This section reports on a search for the pressure at which ZnO (P4_2/mnm) attains a minimum direct gap of 0.91 eV, with a tolerance of 0.01 eV. All runs use PBE in FLEUR. Prior to these calculations, the crystal structures had been relaxed with PBEsol. Only the settings 0, 1.5, 3, 4.5 and 6 GPa are open to calculation in the present work.

The initial run was made at 0 GPa and produced 0.82 eV.
The starting setting was the most extreme one available. Its value fell short of the target. Settings on the far side do not exist, so the search moved the other way. With 1.5 GPa, the value is 0.84 eV.
A straight line through the last two runs reaches the target at about 6.8 GPa. The nearest available setting is 6 GPa, which gave 0.91 eV.
The search is therefore complete, having required three runs in total.